This section determines the share of C replaced by Si required for C (diamond) to reach a density of 2.74 g/cm³ within 0.06 g/cm³. All runs were performed in VASP at the PBEsol level. Calculations are available only at 0, 25, 62.5, 75 and 100 %.

At 100 %, the first calculation yielded 2.32 g/cm³.

The first run was made at the extreme end of the available settings, and its result was too low. Only settings on one side therefore remain, and 75 % was taken next. It gave 2.74 g/cm³. With this result inside the tolerance, the search was concluded after two runs.